### Finding a specified formation energy among crystals that contain zirconium

This protocol describes a search through 12 crystals that contain zirconium for a formation energy of -0.813 eV/atom, within 0.090 eV/atom. The candidates are calculated one by one with SIESTA at the PBE level.

The table below lists the mean atomic mass of each candidate, which is already known.

| candidate | structure | mean atomic mass (u) |
|---|---|---|
| Zr4CdSnC2 | P-6m2 | 77.50 |
| Zr3O | R32 | 72.42 |
| Zr6BiSb | P-6m2 | 109.76 |
| ZrMn2WO8 | Amm2 | 42.74 |
| Mg2ZrHfO6 | P4/mmm | 41.43 |
| ZrHfSnSe6 | P3m1 | 95.81 |
| ZrTi5N6 | C2/m | 34.55 |
| Zr2Ti3N5 | C2/m | 39.61 |
| ZrHf2TiO8 | C222 | 52.01 |
| SrZrRu2Si2 | P4mm | 72.86 |
| ZrHf3As3C | Amm2 | 107.93 |
| ZrMnO3 | R3c | 38.83 |

The choice is guided by earlier results for crystals that contain zirconium. In those, crystals with a higher mean atomic mass mostly show a higher formation energy.

We begin with ZrMn2WO8. Result: -2.137 eV/atom. Since we are below the target, we move to a higher mean atomic mass. Zr4CdSnC2, at 77.50 u, gives -0.748 eV/atom. The calculation for Zr4CdSnC2 gives -0.748 eV/atom, which meets the target of -0.813 eV/atom. In total, two runs were needed.